The task is to determine at which biaxial strain in the (100) plane the density of TaNbAsP (Imm2) comes to 9.865 g/cm³ within 0.008 g/cm³. Each run is an LDA calculation in VASP. In this exercise the calculations can be carried out only at the settings -0.5, 0, +0.5 and +1 %, so the answer must be chosen from among these values.

A first calculation at 0 % yields 9.810 g/cm³. At this stage the value is too low. It is known that stretching a crystal usually lowers its density, and so the setting −0.5 % should bring the value closer to the target. The run gives 9.865 g/cm³. This meets the target: at −0.5 % the value is 9.865 g/cm³, after two runs in all.